### Screening crystals that contain antimony for a crystal with a given volume per atom

The task is to find, among 12 crystals that contain antimony, one whose volume per atom is 19.03 Å³, within 0.60 Å³. Candidates are calculated one after another with PBE in VASP 6.6.1. For each candidate, the mean atomic mass is known in advance:

| candidate | mean atomic mass (u) |
|---|---|
| Ge2Sb2Te5 (P1) | 114 |
| Ni3Sn2Sb2 (C2/m) | 94 |
| In4Sb3P (Amm2) | 107 |
| Ag2BiSb (P-6m2) | 137 |
| HfRuSb (half-Heusler) | 134 |
| AlNi2Sb (P4mm) | 67 |
| AlGaSbP3 (Imm2) | 52 |
| GaBSbP (R3m) | 58 |
| In4Bi3Sb (I4mm) | 151 |
| AlGa2SbAs2 (Imm2) | 73 |
| VSnSb (Fddd) | 97 |
| BiSbTe3 (Immm) | 143 |

For crystals that contain antimony, earlier results show that the volume per atom is mostly larger where the mean atomic mass is higher. We let this guide the search.

We start with In4Bi3Sb. Its volume per atom comes out as 30.72 Å³. The last value is too high. A lower mean atomic mass points to Ni3Sn2Sb2, at 94 u, which gives 18.66 Å³. The result is close enough to 19.03 Å³, so we have found the crystal we were after.